**Selection of crystals that contain gallium by bulk modulus**

The search seeks, among 9 crystals that contain gallium, one with a bulk modulus of 155 GPa to within 4 GPa, calculating each candidate in turn with PBE in the unnamed plane-wave code.

The table lists the formation energy of each candidate as obtained in earlier calculations.

```
candidate,formation energy (eV/atom)
ScGaSi2O7 (C2),-2.7055
Ga3BiAs2 (I-4m2),-0.1761
GaIn3As2P2 (R3m),-0.2603
Ga3SbAs2 (I-4m2),-0.2601
Y2Al2GaInN6 (P1),-0.9608
Sc3GaIn2N6 (R3),-0.8362
Al5Ga3Au4 (P-43m),-0.3525
AlGa5Sb2As4 (P1),-0.2858
Al5GaSb2As4 (Cm),-0.3517
```

Earlier results for crystals that contain gallium show that those with a higher formation energy mostly have a lower bulk modulus, which guides the choice of candidates.

The first calculation, of Al5GaSb2As4, yields 59 GPa. Since the value is too low, Y2Al2GaInN6 follows, with its lower formation energy of -0.9608 eV/atom. The result is 146 GPa. To raise the result, ScGaSi2O7, with a lower formation energy of -2.7055 eV/atom, is calculated next: 160 GPa. No untried candidate has a formation energy between -2.7055 eV/atom and -0.9608 eV/atom, the interval in which the sought crystal is expected to lie according to the results so far and the rule guiding the search. The search therefore closed with ScGaSi2O7 as the closest case, at 160 GPa.